Searching crystals that contain selenium for a target density

Among 12 crystals that contain selenium, I want one whose density is 6.319 g/cm³, within 0.100 g/cm³. I run mBEEF in VASP, one candidate after another.

Known mean atomic mass for all candidates:

```json
[
  {"candidate": "Sn3Te2Se (I4/mmm)", "mean atomic mass (u)": 115.1},
  {"candidate": "CdHg2Se3 (Cmc2_1)", "mean atomic mass (u)": 125.1},
  {"candidate": "GeSeS (P4/mbm)", "mean atomic mass (u)": 61.2},
  {"candidate": "CdSe (zinc blende)", "mean atomic mass (u)": 95.7},
  {"candidate": "LaLuSe3 (Pnma)", "mean atomic mass (u)": 110.2},
  {"candidate": "Cu2ZnSnSe4 (I-4)", "mean atomic mass (u)": 78.4},
  {"candidate": "Cs8TeSeS2 (C2/m)", "mean atomic mass (u)": 111.2},
  {"candidate": "Sn4Se7S (R3m)", "mean atomic mass (u)": 88.3},
  {"candidate": "ZnCdSe2 (R3m)", "mean atomic mass (u)": 83.9},
  {"candidate": "GaAg2BSe4 (I-4)", "mean atomic mass (u)": 76.5},
  {"candidate": "HgPbSe2 (P-4m2)", "mean atomic mass (u)": 141.4},
  {"candidate": "BaNa2SiSe4 (I-42m)", "mean atomic mass (u)": 65.9}
]
```

Previous results for crystals that contain selenium link mean atomic mass and density. Those with a higher mean atomic mass mostly have a higher density, and I choose on that basis.

1. The first calculation, for Cs8TeSeS2, gives 3.588 g/cm³.
2. Below target. The next choice is HgPbSe2, with a higher mean atomic mass of 141.4 u, giving 6.772 g/cm³.
3. Too high. Moving to a lower mean atomic mass, the next choice is CdHg2Se3 (125.1 u), which yields 7.031 g/cm³.
4. CdHg2Se3 went the wrong way, contrary to the rule of thumb. The mean atomic mass does not decide everything. The search goes on. Since the result is too high, the next candidate has a lower mean atomic mass: Sn3Te2Se, at 115.1 u, giving 6.308 g/cm³.

That matches 6.319 g/cm³, so the search ends here.